Among 13 single layers, one with an in-plane Young's modulus of 96 N/m, within 4 N/m, is sought. Calculations use PET-MAD-S 1.6+D3(BJ) in UPET, one candidate per run.

The table lists the mean nearest-neighbour distance of every candidate, taken from earlier calculations.

\begin{tabular}{lr}
\hline
candidate & mean nearest-neighbour distance (Å) \\
\hline
GeSeS & 2.467 \\
Sb2Se2O & 2.502 \\
BiClO & 2.559 \\
ScAsTeSe2 & 2.742 \\
ScSbTeSe2 & 2.811 \\
BSb & 2.138 \\
SnSe2 & 2.712 \\
AlN & 1.793 \\
ScBiTeSe2 & 2.839 \\
La2Se2O & 2.645 \\
WTe2 & 2.747 \\
ZnGa2Se4 & 2.404 \\
GaN & 1.839 \\
\hline
\end{tabular}

Earlier results for single layers mostly pair a larger mean nearest-neighbour distance with a lower in-plane Young's modulus. The next candidate is chosen on that basis.

First run: GeSeS, giving 60 N/m. The value is too low. BSb, whose mean nearest-neighbour distance is smaller at 2.138 Å, gives 93 N/m. That meets the target within the tolerance. This crystal is the one sought, and the search ends here.